Search over pressure for a given c-axis phonon-limited resistivity at 300 K of YB2 (P6/mmm)

Using the unnamed code with PBEsol, a series of runs is made to locate the pressure at which the c-axis phonon-limited resistivity at 300 K of YB2 (P6/mmm) matches 14.5 μΩ cm to within 0.1 μΩ cm. Only the settings 0, 3, 6 and 12 GPa are available for these runs.

At 0 GPa, the starting point, the result is 14.9 μΩ cm.

The first run was made at one end of the range of settings, and its value came out too high. Only settings on one side of it therefore remain, so 3 GPa was run next, giving 14.5 μΩ cm.

The target is reached to within tolerance, and the search ends.